Problem: find one of 13 crystals that contain indium with a volume per atom of 11.9 Å³, allowing 0.8 Å³. Calculations use MACE-MPA-0 in MACE, one candidate at a time.

The candidates and their known mean atomic masses:

```
candidate,structure,mean atomic mass (u)
Al2InBN4,P3m1,29.45
MgHfIn2O6,P-3m1,52.84
ZnAlInO4,R3m,38.74
AlGaIn2AsP3,Cm,61.77
InAu2Pd,P3m1,153.79
InCuAg2,P3m1,98.53
AlIn3P4,R3m,61.92
ScInAg2S4,P222_1,62.97
Al3InPd2,Fmm2,68.10
AlGa2InSb4,P3m1,96.04
GaInCu2Se4,I-4,78.44
GaIn5Sb3As3,Cm,102.82
AlGa3In2N6,Pm,45.82
```

Earlier results for crystals that contain indium show that those with a higher mean atomic mass mostly have a larger volume per atom. This guides the choice of the next candidate.

For Al3InPd2, the first candidate, the calculation gives 17.2 Å³.

The result exceeds the target. We therefore choose AlGa3In2N6, whose mean atomic mass is lower (45.82 u), and obtain 12.8 Å³.

A straight line through the last two results puts the target at a mean atomic mass of about 41.26 u. Of the remaining candidates, ZnAlInO4 comes nearest (38.74 u). It gives 11.6 Å³.

The search therefore ends with this crystal.